The question is which of 10 crystals that contain antimony has a density of 4.286 g/cm³, within 0.100 g/cm³. We calculate the density one candidate at a time, with r2SCAN+D3(BJ) in VASP 6.6.1.

The table below lists the known mean atomic mass of each candidate.

| candidate | mean atomic mass (u) |
|---|---|
| Sb4Te3S3 (P2_1/m) | 97 |
| B6SbN5 (P-6m2) | 21 |
| AuSbP2Se6 (C2) | 85 |
| Bi2Sb2Te5Se (R3m) | 138 |
| Bi3SbTe5S (Cm) | 142 |
| AlSb (zinc blende) | 74 |
| VSb2S6 (R3) | 54 |
| Bi2Sb2Te5Se (Pm) | 138 |
| B3SbN4 (Imm2) | 26 |
| BiSbS2I2 (Pmn2_1) | 108 |

For crystals that contain antimony, earlier results suggest that where the mean atomic mass is higher, the density is mostly higher as well. That points us toward the next candidate.

For B3SbN4, the first candidate, the density is 3.318 g/cm³.

Since the value is too low, we pick a candidate with a higher mean atomic mass. That is VSb2S6, at 54 u, which yields 3.988 g/cm³.

The straight line through the two most recent results meets the target at a mean atomic mass near 66 u. So AlSb is next, at 74 u, and it gives 4.239 g/cm³.

That matches the target of 4.286 g/cm³, so this crystal is the one sought.